We sought the biaxial strain in the (10-10) plane at which the volume per atom of Mg2Ni (P6_222) reaches 16.44 Å³, within 0.03 Å³, using PBEsol calculations in VASP. Runs can be carried out only at -0.75, 0, +0.75 and +1.5 %, with no intermediate settings.

The first run, at 0 %, gives 16.62 Å³. With the current value too high, the choice of the next setting follows from the fact that stretching a crystal usually gives it more volume. Accordingly, −0.75 % is calculated next and yields 16.45 Å³. This agrees with the target of 16.44 Å³ within the tolerance, and the search therefore ends here.